The exercise asked at which pressure the mean nearest-neighbour distance of Ga5Sb4P (P4/mmm) reached 2.899 Å, within 0.003 Å. Calculations with r2SCAN in the unnamed plane-wave code were used to answer it. Only 0, 1.5, 3, 4.5 and 6 GPa were open to calculation, so the answer had to be chosen from among these values.

A first run was made at 0 GPa. It gave 2.941 Å.

At this stage the value was too high. It is known that pressure usually brings the atoms closer together. The search therefore continued with 3 GPa, and the result was 2.920 Å.

According to a straight line through the two latest points, the target lay near 6.0 GPa. A run at 6 GPa, as close to this as possible, gave 2.890 Å.

The linear estimate from the last two runs was about 5.1 GPa. The closest setting available was 4.5 GPa, and it gave 2.905 Å.

The settings 4.5 GPa and 6 GPa were neighbours, and the target of 2.899 Å lay between their results. Neither result fell within the tolerance, so the search ended without a match. The closer of the two was 4.5 GPa, with 2.905 Å. A straight line between the two results reached the target at about 5.1 GPa.